We run VASP 6.6.1 with r2SCAN+D3(BJ) at several values of the biaxial strain in the (001) plane until the volume per atom of RuO4 (C2/c) lies within 0.04 Å³ of 14.33 Å³. We restrict the calculations to the settings -2, -1, 0, +1 and +2 %, since the setup admits no others.

The first run, at -2 %, gives 14.12 Å³. The current value is too low. Since stretching a crystal usually gives it more volume, the search moves to 0 %, which gives 14.55 Å³. A straight line through the last two runs reaches the target at about -1.0 %. The nearest available setting is -1 %, and it gives 14.34 Å³. With this result inside the tolerance around the target of 14.33 Å³, the search concludes after three runs.

We collect every run from the steps above in the following table, in the order of execution.

| strain (%) | volume per atom (Å³) |
|---|---|
| -2 | 14.12 |
| 0 | 14.55 |
| -1 | 14.34 |